Si3Ge (R3m): locating the biaxial strain in the (0001) plane that yields a chosen minimum optical phonon frequency

Using Tersoff in LAMMPS 22 Jul 2025, runs on Si3Ge (R3m) are made at several values of biaxial strain in the (0001) plane until the minimum optical phonon frequency comes to 135.0 cm⁻¹, within 0.8 cm⁻¹. Only the settings 0, +1.5, +3 and +4.5 % were available for the calculations.

Starting at 0 %, the calculation yielded 144.3 cm⁻¹. Because the first run was made at the extreme setting and its result was too high, the search can proceed in one direction only. The run at +3 % followed and gave 136.8 cm⁻¹. The last step went in the right direction but not far enough. The next run, at +4.5 %, gave 133.0 cm⁻¹. No available setting gives a result within the tolerance. The two settings on either side of the target of 135.0 cm⁻¹ are +3 % and +4.5 %, and the closer of them is +3 %, which gave 136.8 cm⁻¹. Linear interpolation between their results indicates a setting of about +3.7 %.